Finding a crystal with a given mean nearest-neighbour distance among crystals that contain germanium

The search ran over 15 crystals that contain germanium, looking for a mean nearest-neighbour distance of 1.954 Å within 0.030 Å. Candidates were calculated one after another with PBE in Quantum ESPRESSO 7.5. For every candidate the mean atomic mass was on hand from the start, listed in the table below.

| candidate | structure | mean atomic mass (u) |
|---|---|---|
| Si3GeSnC3 | P3m1 | 38.95 |
| Zr3HfSi2Ge2 | Pm | 81.70 |
| SiGeSn2 | Pmm2 | 84.53 |
| Si2GeC5 | Cm | 23.61 |
| Ti3VSi4Ge4 | Imm2 | 49.78 |
| LaAlAu3Ge | P2/m | 138.24 |
| TiTaGe2 | P4/mmm | 93.52 |
| HfGeO4 | I4_1md | 52.52 |
| TiGe2 | I4/mmm | 64.38 |
| Mo5Ge3 | I4/mcm | 87.20 |
| Co2PdGe | Heusler | 74.23 |
| NiPdGe2 | P2_1/c | 77.59 |
| GeTe | zinc blende | 100.11 |
| ZnIn6GeN8 | P3m1 | 58.69 |
| Ge5SnPb4 | I-4m2 | 131.07 |

Earlier work on crystals that contain germanium had shown that a higher mean atomic mass mostly meant a larger mean nearest-neighbour distance, so we chose accordingly.

1. We picked GeTe to start with, and it came out at 2.925 Å.
2. The value was too high. Next came Si2GeC5, a crystal with a lower mean atomic mass (23.61 u), and it gave 1.749 Å.
3. The linear estimate from the last two results gave a mean atomic mass of about 36.95 u for the target. Nearest among the rest was Si3GeSnC3, at 38.95 u, with a result of 1.968 Å.

This was the crystal we wanted, so we stopped there.